For GaAlAs2 (P-4m2), the question is which pressure gives a density of 4.544 g/cm³, within 0.009 g/cm³. Calculations with PBEsol, run in VASP, are used to answer it. Keep in mind that runs exist only for 0, 1, 2 and 3 GPa, so the answer must be one of these settings.

The search starts at 3 GPa, and the value there is 4.663 g/cm³. The value so far is too high. Since pressure raises the density, the next setting to try is 1 GPa, which gives 4.548 g/cm³. The value is within the tolerance, which completes the search after two runs.